We search for the biaxial strain in the (001) plane that brings the volume per atom of HfTiNb2N4 (P2/m) to 10.93 Å³ ± 0.01 Å³. All runs use MACE-MPA-0 in MACE. Calculations can be done at -1.5, -0.75, 0, +0.75 and +1.5 % only.

First run: 0 %, giving 10.82 Å³.
So far the value is too low. We know that stretching a crystal usually gives it more volume. The search therefore moves to +0.75 % and obtains 10.88 Å³.
Drawing a straight line through the last two results gives about +1.37 %. At +1.5 %, the nearest setting, the result is 10.93 Å³.
The target is met within the tolerance, and the search is complete.

The following table gives every run in sequence.

| strain (%) | volume per atom (Å³) |
|---|---|
| 0 | 10.82 |
| 0.75 | 10.88 |
| 1.5 | 10.93 |